Finding the thickness of a film with (100) faces that gives InAlN2 (Pmn2_1) the wanted surface energy

Goal: find the thickness of a film with (100) faces at which InAlN2 (Pmn2_1) has a surface energy of 1.624 J/m², give or take 0.004 J/m². Method: PBEsol in VASP. Calculations were possible at 4.9, 6.6, 8.2 and 9.9 Å, and at no other settings.

Run 1 at 6.6 Å comes out at 1.633 J/m². Above target. To see which way to go, the next run is at 8.2 Å, with 1.622 J/m². That is within the tolerance, so the search stops here.